For Cd4Te3Se (Amm2), the longitudinal speed of sound should come to 3.388 km/s, within 0.030 km/s, and the task is to find the share of Te replaced by S that does this. Calculations are made with PET-OMAD-S in UPET. Runs are possible only at the following settings: 0, 33.3, 66.7 and 100 %.

The first run, at 0 %, gives 3.238 km/s.

Only one direction is open now. The first run used the setting at the edge of the range and fell short, so the next run uses 66.7 %. Its result is 3.663 km/s.

A linear estimate from the last two points puts the target near 24 %. I run at 33.3 %, the closest setting, and get 3.398 km/s.

With this result inside the tolerance, the search is complete after three runs.